So, for Cd2TeSe (R3m), we're looking for the biaxial strain in the (0001) plane where the in-plane stress comes out at -2.362 GPa, within 0.200 GPa. Each run is an r2SCAN+D4 calculation in VASP. Before guessing, remember that the setting can only be -3, -1.5, +1.5 and +3 %, because those are the runs we are able to do.

Our first run is at +1.5 %, and it returns 1.145 GPa.

Here is the reasoning. The value is too high, and more stretching needs more tensile stress. Following that, we pick -1.5 % and get -1.198 GPa.

From a linear estimate based on the last two runs, the target should be near -3.0 %, so the next run is at -3 %, the nearest available, giving -2.468 GPa.

Here the result is inside the tolerance, and the search is done after three runs.